Out of 11 crystals that contain gallium, which one comes to a band gap of 0.69 eV, within 0.10 eV? We check the candidates one after another with PBEsol in GPAW. These calculations start from structures that had already been relaxed with another method, PBE. The table below gives the mean atomic mass, which is known for all candidates:

```
candidate,structure,mean atomic mass (u)
TiGa6W,C2/m,81.26
Al5GaN6,P31m,24.06
Zn4GaCdOs2,R-3m,103.01
Al2GaInSe6,Cm,71.23
LaGaSe3,R-3c,89.11
Sc2GaN3,P3m1,33.61
AlGa2As3,R3,65.20
Sc2GaN3,P-3m1,33.61
GaInAsN,Pm,68.37
Al2GaP3O12,C2,22.70
GaAuO2,P6_3/mmc,74.67
```

Earlier results for crystals that contain gallium offer a useful guide: those with a higher mean atomic mass mostly have a smaller band gap.

1. Al5GaN6 goes first, and its band gap comes out at 3.57 eV.
2. The result is above the target, so we turn to a crystal with a higher mean atomic mass, namely Al2GaInSe6 (71.23 u), which gives 0.71 eV.

That settles it: this crystal is the one we were after.